Finding the pressure at which W (bcc) reaches a wanted Fermi velocity

At which pressure does the Fermi velocity of W (bcc) reach 8.40 ×10⁵ m/s, within 0.01 ×10⁵ m/s? We answer this with PBEsol calculations in VASP. Runs can be performed at 0, 2.5, 5 and 7.5 GPa, but not at any intermediate setting.

Our first run is at 5 GPa and gives 8.34 ×10⁵ m/s. Too low so far. To see which way to move, we add a run at 0 GPa, giving 8.22 ×10⁵ m/s.

Drawing a straight line through the latest two points puts the target near 7.5 GPa. At 7.5 GPa, the closest setting, the result is 8.40 ×10⁵ m/s. That result meets the target of 8.40 ×10⁵ m/s within the tolerance, and we stop after three runs.